Calculations with EAM in LAMMPS 22 Jul 2025 are used to find the strain along [110] under uniaxial stress at which the transverse strain of Co3PdPt2 (P4/mmm) comes to 0.3 %, allowing a deviation of 0.1 %. It should be understood that results can be obtained solely at -1.6, -0.8, +0.8 and +1.6 %.

The initial run is made at -1.6 %. It gives 0.7 %. At this stage the result is too high. It is known that a crystal that is stretched in one direction usually shrinks across it, and the search therefore moves to +0.8 %, where the value is -0.4 %.

On a linear estimate from the preceding two runs, the target should be met near -0.73 %. The next run is at -0.8 %, the nearest setting available, and gives 0.3 %. This value lies within the tolerance, so no further runs are needed.